Searching crystals of space group P3m1 for a given minimum direct gap

Among 11 crystals of space group P3m1, the goal is a minimum direct gap of 1.296 eV, within 0.100 eV. Candidates are calculated individually with r2SCAN+rVV10 using VASP 6.6.1. The atomic positions and cell shapes were taken from a prior r2SCAN relaxation. Here is the mean atomic mass of every candidate, which is already available.

\begin{tabular}{lr}
\hline
candidate & mean atomic mass (u) \\
\hline
Zr2HfPb3Se9 & 112.9 \\
Zr2HfPb3O9 & 75.1 \\
Si3SnO8 & 27.6 \\
Cd3Te2S & 104.1 \\
Al2Ga6AsP7 & 47.8 \\
HfSi3O8 & 32.6 \\
Al3BiSbAs & 81.1 \\
MgZnSeS & 50.2 \\
Al3SbAs2 & 58.8 \\
Zr2HfPb3S9 & 84.7 \\
Si2GePbO8 & 38.7 \\
\hline
\end{tabular}

Earlier results show that, for crystals of space group P3m1, those with a higher mean atomic mass mostly have a smaller minimum direct gap. The choice of candidates follows this.

1. Starting with Zr2HfPb3O9, the calculated minimum direct gap is 3.465 eV.
2. Since the result is too high, I moved to a crystal with a higher mean atomic mass, namely Zr2HfPb3Se9 (112.9 u), which gives 0.620 eV.
3. Drawing a straight line through the last two points, the target corresponds to a mean atomic mass near 103.9 u. The nearest remaining crystal is Cd3Te2S (104.1 u), which gives 0.527 eV.
4. The result for Cd3Te2S moved away from the target, against the rule of thumb, so the mean atomic mass is not the only thing that matters here. Since the result is too low, I moved to a crystal with a lower mean atomic mass, namely Zr2HfPb3S9 (84.7 u), which gives 1.228 eV.

This crystal matches the target within tolerance, which ends the search.